## Finding the biaxial strain in the (0001) plane that gives ScGeSbTe4 (R3m) a chosen strain normal to the plane

At which biaxial strain in the (0001) plane does the strain normal to the plane of ScGeSbTe4 (R3m) come to -1.593 %, within 0.200 %? Calculations with rev-vdW-DF2 in VASP 6.6.1 answer this. Runs are available only at the following settings: -1.6, -0.8, +0.8 and +1.6 %.

The search starts at -1.6 %, which gives 1.561 %. The value so far is too high. Since a crystal that is stretched in a plane usually gets thinner across it, the next setting to try is -0.8 %, and it gives 0.780 %. Drawing a straight line through the last two results puts the target near +1.63 %. The closest setting on offer is +1.6 %, and it gives -1.550 %. This is close enough to -1.593 %, so no further runs are needed.